Finding the pressure that gives LiAgSn2 (P-3m1) the lattice parameter a we want

Our goal here is a lattice parameter a of 4.5344 Å for LiAgSn2 (P-3m1), within 0.0100 Å. We vary the pressure and calculate each setting with CHGNet 0.3.0 in the chgnet package. We can only run calculations at 0, 0.5, 1 and 2 GPa, so those are the settings we have to work with.

At 0.5 GPa, our first calculation gives 4.6044 Å.

Right now we are too high. Here the physics helps: pressure usually shortens the lattice parameters. That points us to 1 GPa, which gives 4.5330 Å. That falls inside the tolerance around the target, and we are done after two runs.